Selecting one of the crystals of space group R-3m by mean nearest-neighbour distance

I looked among 12 crystals of space group R-3m for a mean nearest-neighbour distance of 2.336 Å, within 0.040 Å. The mean nearest-neighbour distance was calculated for one candidate after another, with PBE in SIESTA. Below, each candidate is listed with its known mean atomic mass.

| candidate | mean atomic mass (u) |
|---|---|
| YScN2 | 40.5 |
| Ba3Ta2O8 | 69.4 |
| Pb4TeSe3 | 149.2 |
| Ge2SeS | 64.1 |
| Ca4Li2CdHg | 60.9 |
| AlCd | 69.7 |
| MgCN2 | 16.1 |
| AlIn | 70.9 |
| NaLuS2 | 65.5 |
| ZrNiSi4 | 43.7 |
| Li6LaSc | 28.2 |
| ZrHfO4 | 55.6 |

Among crystals of space group R-3m, earlier results show that those with a higher mean atomic mass mostly have a larger mean nearest-neighbour distance. I used this to guide the choice.

The first candidate is Ge2SeS, and its mean nearest-neighbour distance comes out as 2.779 Å. Too high, so I looked for a lower mean atomic mass and took YScN2 (40.5 u). The result is 2.339 Å. This crystal meets the target of 2.336 Å, and I ended the search here.